I wanted to find the pressure at which the width of the top valence band of KCl (rock salt) reaches 0.61 eV, within 0.02 eV, using PBEsol calculations in the unnamed code. The available settings are limited to -2, 0, 0.3, 0.7, 1.5, 3, 5, 7.5 and 10 GPa, and I have no runs at any other value.

I began with a run at 0.3 GPa, which gave 0.51 eV. With the value too low and only one run done, I chose 3 GPa as a probe. It gave 0.56 eV. From a straight line through the last two runs I expected the target near 5.70 GPa. The run at 5 GPa, the nearest setting, gave 0.58 eV. A straight line through the last two runs reaches the target at about 8.00 GPa. The nearest available setting is 7.5 GPa, which gave 0.62 eV. The result lies within the tolerance of the target, so no further runs are needed.

All of the runs above are summarized in the following table, in chronological order.

```
pressure (GPa)  top valence band width (eV)
0.3                                    0.51
3                                      0.56
5                                      0.58
7.5                                    0.62
```